Among 8 crystals of four elements, I searched for the one whose minimum direct gap is 1.045 eV, with a tolerance of 0.060 eV. I calculated the minimum direct gap for each candidate in turn using PBE+SOC in VASP. All structures were taken from an earlier relaxation with PBEsol. Since the mean atomic mass was already available for all candidates, I collected it in this table.

```
candidate	mean atomic mass (u)
Mg2Sn2SeS3 (Cm)	58
Be4HgSe4S (Imm2)	58
Be4CdSe4S (Imm2)	50
Sn2PbSe2S (P-3m1)	106
Sn2Pb2SeS3 (Cm)	103
BaPb3Se2S2 (R-3m)	123
YScAlN3 (P3m1)	34
CaPb3Se2S2 (R-3m)	110
```

Earlier results for crystals of four elements show that those with a higher mean atomic mass mostly have a smaller minimum direct gap. I used this to guide my choice.

The first candidate I calculated was CaPb3Se2S2, and its minimum direct gap came out as 0.378 eV.

This was too low, so I chose a crystal with a lower mean atomic mass next: Sn2Pb2SeS3, whose mean atomic mass is 103 u. It gave 0.234 eV.

For Sn2Pb2SeS3, the value went in the wrong direction, which shows that the mean atomic mass alone does not decide the result. I kept on with the search. Since the result was below the target, I moved to a lower mean atomic mass and tried Mg2Sn2SeS3 (58 u), which gave 1.042 eV.

That meets the target of 1.045 eV within the tolerance, so this is the crystal I wanted, found after three runs.